Among 14 films that contain chlorine, one with an electron affinity of 1.9 eV within 0.1 eV is sought. The calculations use HSE06@PBE in GPAW 26.7.0, one candidate at a time. These results rest on structures relaxed earlier with LDA.

From earlier calculations, band gap is already known for each candidate:

```
candidate          crystal structure                     film  band gap (eV)
PbClF(100)                    P4/nmm                   10.0 Å           4.48
Li2LuCl5(100)                   I4/m                    8.1 Å           5.24
CsICl2(11-20)                   R-3m                   15.0 Å           3.20
K2ICl(11-20)                    R-3m                    6.8 Å           4.57
KAuCl4(100)                   I4/mcm                   10.6 Å           2.92
Os2P2NCl(010)                     Pc                    5.6 Å           0.70
Zn3Hg3Cl2F10(100)                  –  10 Å, Cl at the surface           2.00
Ba2PCl(11-20)                   R-3m                    6.8 Å           1.23
YClO(101)                     P4/nmm                    6.6 Å           5.93
Cs2GeCl6(111)                  Fm-3m                   11.4 Å           3.58
Na2BrCl(11-20)                  R-3m                   11.9 Å           5.26
Cs2TeCl6(111)                  Fm-3m                   17.4 Å           3.25
RbGaClF3(100)                      –   7 Å, Cl at the surface           6.83
CsCl(110)                  CsCl type                   16.8 Å           5.74
```

Guiding the choice is a rule from earlier results for films that contain chlorine: as band gap rises, electron affinity mostly falls.

1. A first calculation on Cs2GeCl6(111) yields 3.9 eV.
2. Too high. Next is CsCl(110), whose band gap of 5.74 eV is larger, with a result of 0.7 eV.
3. From the last two results, a straight line points to a band gap of about 4.93 eV. Closest to that is Li2LuCl5(100), with 5.24 eV, which gives 3.3 eV.
4. Joining the last two results by a straight line gives a band gap of about 5.51 eV. Na2BrCl(11-20), with 5.26 eV, is nearest among those left and yields 1.7 eV.

Closest so far is Na2BrCl(11-20), at 1.7 eV. Based on the results and the search rule, the wanted band gap lies between 5.24 eV and 5.26 eV, but none of the candidates still untried falls there. The search is therefore closed without a match.